This section locates, by PET-OMat-S calculations in UPET 0.3.1, the biaxial strain in the (001) plane for which the volume per atom of MnAlRu2 (Heusler) equals 13.10 Å³ within 0.02 Å³. Calculations are available only at -3, -2, -1 and 0 %.

A first run at 0 % returns 13.23 Å³. It is known that stretching a crystal usually gives it more volume. As the result was too high, the search moved to -2 % and obtained 12.99 Å³. Drawing a straight line through the last two results gives about -1.1 % for the target. At -1 %, the nearest setting available, the result is 13.11 Å³. The result meets the target of 13.10 Å³ within the tolerance, ending the search after three runs.